Among 14 crystals that contain cadmium, one is sought whose minimum direct gap equals 0.935 eV to within 0.090 eV. Candidates are calculated in turn with PBEsol, using Quantum ESPRESSO.

The mean atomic mass is already known for each candidate and is listed below:

| candidate | structure | mean atomic mass (u) |
|---|---|---|
| MgSc2Ga2CdO8 | Pm | 35 |
| ZnCd3SeS3 | R3m | 72 |
| CdS | P3m1 | 72 |
| Mg2ZnCdSe4 | Pm | 68 |
| CaCdF4 | C2/m | 38 |
| CdPbTe2 | P3m1 | 144 |
| Cd3Se2S | I-4m2 | 88 |
| Cd5Te4Se | I-4 | 115 |
| ZrCdN2 | R-3m | 58 |
| CdAl2O4 | spinel | 33 |
| BaSrCdO3 | Imm2 | 64 |
| ZnCdTe2 | P3m1 | 108 |
| ZnCdPbSe3 | P3m1 | 104 |
| Zn4CdO5 | Cm | 45 |

The selection is guided by a trend found earlier for crystals that contain cadmium: those with a higher mean atomic mass tend to have a smaller minimum direct gap.

The search begins with Cd3Se2S. Its minimum direct gap is calculated to be 0.576 eV. Being too low, this result points to a crystal with a lower mean atomic mass. The choice falls on CdS (72 u), which yields 0.985 eV. This crystal is the one sought, and the search concludes after two runs.